### Controlling the band gap of ZnCd3Se4 (P3m1) with the strain along [11-20] under uniaxial stress

The question here is at which strain along [11-20] under uniaxial stress the band gap of ZnCd3Se4 (P3m1) comes to 0.619 eV, to within 0.004 eV. Calculations with PW91 in VASP are used to find it. We take the crystal structures as relaxed earlier with PBEsol. Keep in mind that runs are possible at 0, +1.5, +3 and +4.5 % and at no other settings.

We begin at 0 %, which gives 0.681 eV. Too high at the first, end-of-range setting. That leaves settings on one side only. The next, +3 %, gives 0.620 eV. With this, the target of 0.619 eV is met within the tolerance, and we stop.